### Finding the biaxial strain in the (001) plane that gave CoSi (P2_13) a set density

Calculations with PBEsol in VASP 6.6.1 were used to find the biaxial strain in the (001) plane that brought the density of CoSi (P2_13) to 7.01 g/cm³, within 0.01 g/cm³. Settings available for the runs: -3, -2, -1 and 0 %. Nothing in between could be run.

Run 1 was made at 0 % and gave 6.85 g/cm³.

The value so far was too low. Since stretching a crystal usually lowers its density, the next run used -2 %, on the side this pointed to, and gave 7.01 g/cm³. The result lay within the tolerance, so the search stopped there.